## Search over biaxial strain in the (001) plane for a chosen density of PbO2 (rutile)

The density of PbO2 (rutile) was to be brought to 9.088 g/cm³, within 0.020 g/cm³, by choosing the biaxial strain in the (001) plane. Each run used PBEsol in VASP 6.6.1. Runs were possible only at 0, +1, +2 and +3 %.

At 0 %, the first run gave 9.314 g/cm³. The value so far was too high. Since stretching a crystal usually lowers its density, the next run used +2 %, which gave 9.099 g/cm³. This was close enough to 9.088 g/cm³ to end the search. In total it took two runs.